Below, the share of S replaced by Se is varied for ZrSn2S6 (single layer) until its effective electron mass lies within 0.007 mₑ of 0.573 mₑ. The calculations were done in VASP with rSCAN. All crystal structures were first relaxed with r2SCAN, and the calculations were then done on those structures. Results can be looked up for the settings 0, 16.7, 50, 83.3 and 100 %, but not for any intermediate setting.

A first calculation at 0 % yields 0.727 mₑ. The first run was made at an extreme setting, and the result was above the target. Only one side of the range is left to try. With 16.7 % the value is 0.692 mₑ.

A straight line through the last two runs reaches the target at about 73 %. The nearest setting available is 83.3 %, which gives 0.557 mₑ. Since the results at 16.7 % and 83.3 % bracket the target, we try 50 %, which lies between them, and get 0.574 mₑ. With this result the target of 0.573 mₑ is met, and the search ends.